At which strain along [100] under uniaxial stress does the mean nearest-neighbour distance of SrHfO3 (Cmcm) come to 2.1892 Å, within 0.0005 Å? We find out with PBE in VASP 6.6.1. We can run the calculation only at -1, -0.5, 0, +0.5 and +1 %.

The first run, at 0 %, gives 2.1950 Å. Our current result is too high. Because stretching a crystal usually moves its atoms apart, we choose -0.5 % next. That run gives 2.1925 Å. We draw a straight line through the last two results. It hits the target near -1.16 %. We run at -1 %, the closest setting, and get 2.1889 Å. We are within the tolerance now, and the search stops after three runs.